This section searches 10 crystals of space group Cm that contain sulfur for a transverse speed of sound of 2.082 km/s, with a tolerance of 0.030 km/s. The calculations use PET-OMat-S in UPET 0.3.1 and proceed candidate by candidate. Previous calculations supply the volume per atom for all candidates. They are listed below.

\begin{tabular}{lr}
\hline
candidate & volume per atom (Å³) \\
\hline
GaCdCuS3 & 21.3 \\
MgCdSeS & 26.5 \\
Ag2HgSnSe2S2 & 27.2 \\
Ag4TeSeS4 & 20.3 \\
Cd6SeS5 & 26.8 \\
Mg6Se5S & 26.3 \\
Ti4TeSe2S5 & 21.6 \\
Cd5SeS4 & 26.9 \\
Zr7HfS4 & 20.3 \\
TiSnSe2S2 & 24.1 \\
\hline
\end{tabular}

Among crystals of space group Cm that contain sulfur, a larger volume per atom has in earlier results mostly gone together with a lower transverse speed of sound. The search draws on this tendency. A first calculation for Ti4TeSe2S5 gives a transverse speed of sound of 2.304 km/s. This is too high, so a crystal with a larger volume per atom comes next. It is TiSnSe2S2, with a volume per atom of 24.1 Å³, and it gives 2.095 km/s. This meets the target of 2.082 km/s within the tolerance. The crystal sought has been found after two runs.